Determination of the pressure that yields a prescribed lattice thermal conductivity at 300 K in Mg2GeO4 (spinel)

For Mg2GeO4 (spinel), the pressure giving a lattice thermal conductivity at 300 K of 34.60 W/(m K) within 0.70 W/(m K) is searched for, using PET-OMat-S as implemented in UPET. The settings considered here are restricted to 0, 3, 6 and 9 GPa.

At 0 GPa, a value of 29.40 W/(m K) is obtained. The first calculation used the setting at one end of the range and gave a value below the target. The search was accordingly restricted to the remaining side, where 6 GPa yielded 39.51 W/(m K). A linear estimate from the last two runs places the target near 3.1 GPa. The closest setting available is 3 GPa, and it yields 34.45 W/(m K). The target is thus reached within the tolerance, and the search was completed after three runs.

For reference, the runs discussed above are collected in the table below in the sequence in which they were carried out.

| pressure (GPa) | lattice thermal conductivity at 300 K (W/(m K)) |
|---|---|
| 0 | 29.40 |
| 6 | 39.51 |
| 3 | 34.45 |